Pressure as a control on the maximum zone-centre phonon frequency without LO shift of SiGe (Pmma)

At which pressure does the maximum zone-centre phonon frequency without LO shift of SiGe (Pmma) come to 510.60 cm⁻¹, within 2.00 cm⁻¹? We answer this with Tersoff calculations in LAMMPS 22 Jul 2025. Runs are available at 0, 1.5, 3 and 6 GPa and at no other setting.

The first run, at 1.5 GPa, gives 523.58 cm⁻¹.

The result is too high. One point does not fix the direction, so we test 0 GPa, which yields 511.11 cm⁻¹.

The value is close enough to the target, so the search concludes after two runs.